### Finding the pressure that gives Ca2FeMoSi2 (P-4m2) a chosen lattice parameter c

At what pressure does the lattice parameter c of Ca2FeMoSi2 (P-4m2) come to 7.308 Å, within 0.010 Å? Calculations with PBEsol in GPAW 26.7.0 answer this. The available settings are limited to 0, 1.5, 3 and 6 GPa.

The first run, at 0 GPa, gives 7.594 Å. Our current value is too high, and pressure usually shortens the lattice parameters. The search therefore moves to 1.5 GPa, which gives 7.497 Å. A linear estimate from the last two runs points to about 4.4 GPa. The nearest setting we can use is 3 GPa, and it gives 7.424 Å. A straight line through the last two runs reaches the target at about 5.4 GPa. The nearest setting available is 6 GPa, which gives 7.314 Å. This lies within the tolerance around the target of 7.308 Å, and the search stops after four runs.